Using rev-vdW-DF2 in VASP, candidates from 10 crystals of three elements are calculated in turn to find a density of 7.0 g/cm³, within 0.2 g/cm³. For guidance, the known mean atomic mass of all candidates:

```
candidate        mean atomic mass (u)
ZnCuO2 (P4/nmm)                    40
ZrSnSe4 (P-3m1)                    88
TaMoSe4 (Cm)                       99
Ca2MgO3 (Immm)                     25
Au2WS4 (C2/m)                     101
WMoTe4 (C2/m)                     132
MnH2O2 (P-3m1)                     18
LiGaO2 (P4mm)                      27
PtMoS4 (P-6m2)                     70
TiNbSe4 (P-6m2)                    76
```

Earlier results for crystals of three elements show that those with a higher mean atomic mass mostly have a higher density. This guides the choice.

1. First candidate: MnH2O2, with a density of 3.3 g/cm³.
2. Since the value is too low, ZrSnSe4 is tried next for its higher mean atomic mass of 88 u. It gives 5.6 g/cm³.
3. Linear estimate from the last two results: a mean atomic mass of about 131 u. Next is WMoTe4 (132 u), the closest left, with 8.6 g/cm³.
4. Following a straight line through the last two results, a mean atomic mass of about 109 u should fit. Au2WS4, with 101 u, is the nearest remaining and gives 7.0 g/cm³.

That matches the target of 7.0 g/cm³ within the tolerance. Search done after four runs.